For a set of 10 crystals of space group F-43m, a candidate with a Fermi velocity of 2.44 ×10⁵ m/s, within 0.10 ×10⁵ m/s, was sought. The calculations were performed with VASP 6.6.1 and LDA, one candidate at a time.

Earlier calculations provide the mean nearest-neighbour distance for every candidate. These values are given below.

```
candidate  mean nearest-neighbour distance (Å)
Li2PdSb                                 2.7006
InCoNiCu                                2.5232
TiIrWMo                                 2.6745
VAlRe2                                  2.6163
MnAgPtGe                                2.6816
CoCuAgSn                                2.6421
MnAgPtPb                                2.8136
InCoCuPd                                2.5957
MnAgPtSn                                2.7551
InNi2Au                                 2.6335
```

Earlier results for crystals of space group F-43m show that those with a larger mean nearest-neighbour distance mostly have a higher Fermi velocity. This trend was used to guide the choice of candidates.

For InNi2Au, the first candidate, the Fermi velocity was calculated as 5.80 ×10⁵ m/s. Since the value exceeded the target, InCoNiCu, with a smaller mean nearest-neighbour distance of 2.5232 Å, was calculated next, yielding 2.43 ×10⁵ m/s. Agreement within the tolerance was thereby obtained, and the search among the crystals was ended after two runs.